### Finding the pressure that gives Ba2SrZr2SnO9 (P3m1) the wanted lattice parameter a

Goal: find the pressure at which Ba2SrZr2SnO9 (P3m1) has a lattice parameter a of 5.8059 Å, give or take 0.0080 Å. Method: PET-OMat-S+D3(BJ) in UPET 0.3.1. Calculations were possible at 0, 4, 8, 12 and 16 GPa, and at no other settings.

The first calculation, at 0 GPa, gives 5.9023 Å. Pressure usually shortens the lattice parameters. Given that the value is too high, 4 GPa is the sensible next setting, and it gives 5.8541 Å. A straight line through the last two runs reaches the target at about 8.0 GPa. The nearest available setting is 8 GPa, which gives 5.8110 Å. That meets the target of 5.8059 Å within the tolerance. The search is finished.

A summary of each run follows, listed in the order it was done.

| pressure (GPa) | a (Å) |
|---|---|
| 0 | 5.9023 |
| 4 | 5.8541 |
| 8 | 5.8110 |